Using MACE-MPA-0 in MACE 0.3.16, we determined the biaxial strain in the (010) plane required for the mean nearest-neighbour distance of CdHgPCl (Pmm2) to equal 2.5376 Å within 0.0006 Å. Runs are available at -2.4, -1.2, 0, +1.2 and +2.4 % and at no other settings.

The search started at 0 %, where the value obtained was 2.5342 Å. The next setting, +2.4 %, was selected on physical grounds: the value so far was too low, and stretching a crystal usually moves its atoms apart. This run gave 2.5396 Å.

A linear estimate based on the last two runs places the target near +1.5 %. We therefore calculated at +1.2 %, the closest available setting, and obtained 2.5373 Å. The result is within the tolerance, and no further runs were needed. In total the search took three runs.